We want the pressure at which Ta (bcc) has a mean nearest-neighbour distance of 2.823 Å. A deviation of up to 0.001 Å is acceptable. The calculations use PBEsol in VASP. Runs are available only at 0, 1.5, 3 and 4.5 GPa.

We begin at 3 GPa. The result is 2.830 Å. So far the value is too high. We know that pressure usually brings the atoms closer together. The search therefore moves to 4.5 GPa. The result is 2.823 Å. This falls within the tolerance. No further runs are needed.